### Minimum direct gap of ZnGeN2 (R3m) as a function of thickness of a film with (11-20) faces

Task: find the thickness of a film with (11-20) faces at which ZnGeN2 (R3m) has a minimum direct gap of 0.833 eV, within 0.030 eV. The runs use PBE in VASP. Runs are possible only at 4.8, 6.4, 8.1 and 9.7 Å.

Start at 6.4 Å. The result is 0.734 eV. This is too low. One run does not show which way to go. So a second run is made at 9.7 Å. It gives 0.301 eV. The last step went the wrong way. The next run is at 4.8 Å, on the other side. It gives 0.838 eV. This meets the target 0.833 eV. No further runs are needed.